Crystals that contain selenium screened for bulk modulus

This section searches 15 crystals that contain selenium for a bulk modulus of 29.81 GPa, within 2.00 GPa. Calculations are done individually with MACE, using MACE-MPA-0.

Values of mean nearest-neighbour distance for each candidate, from earlier calculations, are listed below.

| candidate | mean nearest-neighbour distance (Å) |
|---|---|
| Mg5Cd2Hg3TeSeS8 (Pm) | 2.536 |
| CaHgGeSe3 (P-6) | 2.654 |
| RhIr3Sb4Se4 (R3) | 2.582 |
| Mg2Zn3CdSe6 (P3m1) | 2.534 |
| MgCdHg8Se10 (P3m1) | 2.699 |
| Zn2Pb3SeS4 (R3m) | 2.549 |
| Mg2SeS (P3m1) | 2.504 |
| MgScSe2I (I-4m2) | 2.693 |
| ZnCd2Se3 (P3m1) | 2.590 |
| Mg2SeS (P-4m2) | 2.529 |
| CaMg5Se6 (Cm) | 2.611 |
| Li5TaSe5 (C2/m) | 2.575 |
| Ge2SnPbSe4 (P4/mmm) | 2.962 |
| In4TeSeO4 (C2/m) | 2.318 |
| RbBiSe2 (R-3m) | 3.115 |

Earlier results show that bulk moduli of crystals that contain selenium mostly fall as their mean nearest-neighbour distances rise. The choice of candidates follows this. The search starts with RhIr3Sb4Se4, which gives 137.47 GPa. Too high. Moving to a larger mean nearest-neighbour distance, the next run is RbBiSe2 (mean nearest-neighbour distance 3.115 Å), with a result of 30.19 GPa. This meets the target of 29.81 GPa, so the search ends with this crystal after two runs.